Screening crystals that contain magnesium for a given formation energy

Which of 15 crystals that contain magnesium has a formation energy of -1.4531 eV/atom, within 0.0800 eV/atom? The formation energy is calculated with PBE in Quantum ESPRESSO, one candidate at a time. The table lists the volume per atom for each candidate, taken from earlier calculations.

| candidate | volume per atom (Å³) |
|---|---|
| MgZn3CdSe5 (R3m) | 25.38 |
| Mg2ScTaO6 (Fm-3m) | 12.75 |
| MgZn4Se4S (R3m) | 23.44 |
| MgZn2HgSe4 (Pmm2) | 26.00 |
| Ba3Mg2HgB3O9F3 (R3) | 14.66 |
| Mg3ZnCdO5 (Cm) | 13.05 |
| MgO2 (Pa-3) | 9.80 |
| MgZnSe2 (R3m) | 25.15 |
| MgHg3Se2S2 (P3m1) | 27.90 |
| MgCd2SnO4 (Pmm2) | 16.30 |
| MgZn3CdO5 (Cm) | 13.09 |
| La3Mg3GaTl2 (P-6) | 27.81 |
| Mg5ZnO6 (Cmmm) | 9.72 |
| MgSnN2 (R3m) | 14.49 |
| MgZn2Cd2O5 (R3m) | 13.98 |

Earlier results for crystals that contain magnesium show that those with a larger volume per atom mostly have a higher formation energy, and this guides the choice.

First up is La3Mg3GaTl2, with a result of -0.4158 eV/atom. That is too high, so a crystal with a smaller volume per atom comes next: MgCd2SnO4, with 16.30 Å³. It gives -1.4117 eV/atom. Its result matches the target of -1.4531 eV/atom within the tolerance, and the search stops after two runs.